**Finding a crystal with a target minimum optical phonon frequency among crystals that contain mercury**

We want to find which of 10 crystals that contain mercury has a minimum optical phonon frequency of 77 cm⁻¹, within 2 cm⁻¹. We calculate the minimum optical phonon frequency for one candidate at a time with PET-OMat-S in UPET.

From earlier calculations, I already know the bulk modulus of every candidate:

| candidate | bulk modulus (GPa) |
|---|---|
| Mg3HgSe2S2 (Cmm2) | 48.06 |
| Mg3HgTe3Se (R3m) | 35.87 |
| BaHg2SnSe4 (I222) | 29.92 |
| RbNdMgHg (F-43m) | 21.88 |
| Al4GaHgSe8 (F-43m) | 56.54 |
| Co3NiCu3Hg (P-6m2) | 149.11 |
| BeHgS2 (P3m1) | 62.80 |
| MgCdHg3Te5 (Imm2) | 32.91 |
| CdCo6Hg2Si3 (Cmmm) | 153.69 |
| Hg2As3I (C2/c) | 29.79 |

To choose the next candidate, I rely on earlier results for crystals that contain mercury: those with a higher bulk modulus mostly have a higher minimum optical phonon frequency.

The first candidate is Hg2As3I, and its minimum optical phonon frequency is 25 cm⁻¹. To raise the result, we look for a crystal with a higher bulk modulus. Co3NiCu3Hg, at 149.11 GPa, gives 66 cm⁻¹. Since the last value is too low, the next candidate is CdCo6Hg2Si3, with a higher bulk modulus of 153.69 GPa. We obtain 78 cm⁻¹. The search stops here, after three runs, because this crystal meets the target closely enough.